Matching a wanted effective electron mass within crystals that contain bromine

The aim here is to find, among 9 crystals that contain bromine, one with an effective electron mass of 0.430 mₑ to within 0.007 mₑ. Each candidate gets its own LAK calculation in VASP 6.6.1, one after the other. All geometries come from an earlier relaxation with PBE. Earlier calculations already give the minimum direct gap of each candidate, listed below.

| candidate | structure | minimum direct gap (eV) |
|---|---|---|
| CsPbBr2Cl | P4/mmm | 2.482 |
| KHgBr3 | R3c | 0.805 |
| Cs2SnPbBr3Cl3 | Pm | 1.917 |
| KInBr2 | P-3m1 | 3.158 |
| Ca2PbBr6 | P-3m1 | 4.041 |
| Na3BrCl2 | P-6m2 | 4.599 |
| KAgBr2 | P-3m1 | 3.041 |
| CsBaBr2Cl | P4/mmm | 4.671 |
| KAuBr2 | P-3m1 | 1.573 |

Previous calculations on crystals that contain bromine show a pattern: where the minimum direct gap is larger, the effective electron mass is mostly larger as well. This steers our choice.

We began with Na3BrCl2, whose effective electron mass comes out at 0.414 mₑ. Since we fell short, the next candidate is CsBaBr2Cl, whose minimum direct gap is larger at 4.671 eV. It comes out at 0.428 mₑ. That does it. CsBaBr2Cl gives 0.428 mₑ, which meets the target of 0.430 mₑ, after two runs in total.